Which of 8 crystals that contain cadmium has an effective electron mass of 0.063 mₑ, within 0.005 mₑ? We calculate the effective electron mass for one candidate at a time, with PBE+D3(BJ) in GPAW 26.7.0. Before these calculations we relax all structures with r2SCAN.

Here is the band gap of each candidate, as known from earlier calculations.

```
candidate            band gap (eV)
Mg3Zn3Cd2Se8 (Cmm2)           1.48
Mg3Zn3Cd2S8 (Cmm2)            2.18
Mg3Zn3Cd2Te8 (Cmm2)           1.42
Cd4TeSe2S (Cm)                0.34
ZnCd6HgSe8 (P1)               0.44
CdSnO3 (Pnma)                 0.97
CaMg2CdSe4 (Cm)               1.96
ZnCdSi2O6 (R3)                2.94
```

Earlier results for crystals that contain cadmium show that those with a larger band gap mostly have a larger effective electron mass. We use this to guide the choice.

1. Candidate one is Mg3Zn3Cd2Se8. The calculation gives 0.126 mₑ.
2. The result lies above the target. The next candidate needs a smaller band gap. We take CdSnO3 (0.97 eV) and get 0.161 mₑ.
3. Against expectation, CdSnO3 takes us further from the target. Other factors besides the band gap matter. We keep searching. We need a lower value, so we move to a smaller band gap. Cd4TeSe2S has 0.34 eV and gives 0.063 mₑ.

That matches the target of 0.063 mₑ, and we stop here after three runs.